This section seeks the strain along [100] under uniaxial stress that brings the uniaxial stress of TaFeO4 (I-4m2) to 2.454 GPa within 0.400 GPa, using a series of PBEsol calculations in VASP 6.6.1. The set of settings at which calculations were possible is limited to -1.6, -0.8, +0.8 and +1.6 %.

The starting point is -0.8 %, for which the calculation returns -2.157 GPa.

The value obtained so far is too low. Since more stretching needs more tensile stress, the next run uses +0.8 %, which gives 2.182 GPa. With this result inside the tolerance, the search is complete after two runs.